This memo records a search for the biaxial strain in the (001) plane at which LiBiI4 (Imma) reaches a density of 4.793 g/cm³, give or take 0.005 g/cm³. All runs use PBE in CP2K. For this check, calculations are possible at -1, -0.5, 0, +0.5 and +1 % only, and I cannot add intermediate settings.

A first calculation at -0.5 % yields 4.838 g/cm³. The value so far is too high. Since stretching a crystal usually lowers its density, I moved to 0 %, which gave 4.813 g/cm³. From the last two runs, a linear estimate points to about +0.40 %, so I chose +0.5 % as the nearest available setting. It gives 4.790 g/cm³. +0.5 % meets the target with 4.790 g/cm³, so the search ends after three runs.